Goal: a maximum zone-centre phonon frequency without LO shift of 755.4 cm⁻¹, within 30.0 cm⁻¹, among 11 crystals of space group Cmm2. The maximum zone-centre phonon frequency without LO shift comes from PBEsol calculations in the unnamed code, one candidate at a time. The candidates and their known mean atomic masses are:

| candidate | mean atomic mass (u) |
|---|---|
| AlGa3Bi2As2 | 100 |
| Zr2TiSiO8 | 32 |
| Si5GeSn2 | 56 |
| Ta2MoO8 | 53 |
| TaWMo2 | 139 |
| SiGeSn2O8 | 39 |
| TaAgW2 | 164 |
| V2MoO8 | 30 |
| Si5Sn2C | 49 |
| Nb2MoO8 | 37 |
| ZrSiGe2O8 | 33 |

The choice is guided by earlier results for crystals of space group Cmm2. In these, crystals with a higher mean atomic mass mostly have a lower maximum zone-centre phonon frequency without LO shift.

First candidate: TaAgW2, with a maximum zone-centre phonon frequency without LO shift of 201.7 cm⁻¹. Since the value is too low, a lower mean atomic mass is needed. Si5GeSn2 has 56 u and gives 449.1 cm⁻¹. The value falls short, so I move to V2MoO8, where the mean atomic mass is lower (30 u). It gives 969.9 cm⁻¹. A straight line through the last two results puts the target at a mean atomic mass of about 41 u. Of those left, SiGeSn2O8 comes nearest (39 u). It gives 810.5 cm⁻¹. Too high, so I pick Si5Sn2C, whose mean atomic mass is higher at 49 u. Its result is 571.1 cm⁻¹. Summary after five runs: the search found no crystal. With 755.4 cm⁻¹ as the target, the search rule and the results in hand place the wanted mean atomic mass between 39 u and 49 u, and no remaining candidate has a value there. The closest result was 810.5 cm⁻¹, for SiGeSn2O8.